# Determination of the strain along [010] under uniaxial stress required for a given volume per atom of AlGa2As3 (Imm2)

The target is a volume per atom of 23.370 Å³ for AlGa2As3 (Imm2), with a tolerance of 0.020 Å³. The strain along [010] under uniaxial stress is varied between runs, each calculated with GFN1-xTB in tblite. At settings other than -1.6, -0.8, 0, +0.8 and +1.6 %, no runs could be done.

The search begins at −0.8 %, where the result is 23.129 Å³. It is known that stretching a crystal usually gives it more volume. With the current value too low, the search therefore moves to 0 %, where the result is 23.210 Å³.

A straight line fitted through the two latest points meets the target near +1.58 %. The closest setting available, +1.6 %, yields 23.374 Å³. With this value the tolerance is met, and the search is complete.